Volume per atom of MgZrInRu (P4mm) as a function of strain along [110] under uniaxial stress

The aim is to find the strain along [110] under uniaxial stress at which MgZrInRu (P4mm) has a volume per atom of 18.69 Å³ within 0.01 Å³, using PBEsol calculations in VASP. Runs are available only at -1.5, 0, +1.5 and +3 %.

The first run, at 0 %, gives 18.75 Å³. Because stretching a crystal usually gives it more volume, a value that is too high calls for a move toward -1.5 %. That run gives 18.70 Å³. This meets the target of 18.69 Å³ within the allowed deviation. No further runs are needed.